**Search among crystals that contain gallium for a target minimum direct gap**

Goal: find which of 9 crystals that contain gallium has a minimum direct gap of 1.39 eV, within 0.20 eV. Candidates are calculated one at a time with HSE06 in VASP 6.6.1.

Known formation energy of the candidates, from earlier calculations:

| candidate | formation energy (eV/atom) |
|---|---|
| ScGaN2 (R-3m) | -1.0871 |
| GaAgHg2Te4 (I-4) | -0.3334 |
| Al8Ga2Sb5AsP4 (C2) | -0.3987 |
| Ga2B3N5 (Cm) | -0.7440 |
| AlGaCu2Te4 (Pc) | -0.4715 |
| Ga3In2As5 (Imm2) | -0.4146 |
| Ga4InSb4P (I-4) | -0.2593 |
| Ga6SbAs4P (P3m1) | -0.3991 |
| Ga2CuAgO4 (P-6m2) | -1.3901 |

For crystals that contain gallium, earlier results link a higher formation energy mostly to a smaller minimum direct gap. The next candidate is chosen accordingly.

1. Run 1, Ga2B3N5: 5.11 eV.
2. Too high. We move to a higher formation energy and take Ga4InSb4P (-0.2593 eV/atom), which gives 0.86 eV.
3. A linear estimate from the last two results places the target near a formation energy of -0.3197 eV/atom. The closest remaining candidate is GaAgHg2Te4, at -0.3334 eV/atom, which gives 0.46 eV.
4. Contrary to the rule of thumb, GaAgHg2Te4 moved the result away from the target. Formation energy alone does not decide it, and we go on. Since the value is too low, we pick AlGaCu2Te4, whose formation energy is lower at -0.4715 eV/atom. The result is 1.52 eV.

This crystal fits the target within tolerance, so the search stops here.